Task: find the strain along [110] under uniaxial stress at which the mean nearest-neighbour distance of TiN (rock salt) reaches 2.117 Å, within 0.001 Å. Each trial is a SevenNet-0 calculation in SevenNet. Runs can only be set up at the following settings: -3.6, -2.4, -1.2 and 0 %.

We start at 0 % and obtain 2.127 Å. So far the result is too high, and it is known that stretching a crystal usually moves its atoms apart. The search therefore continues with -2.4 % and obtains 2.117 Å. With this, the result is within the tolerance and we stop after two runs.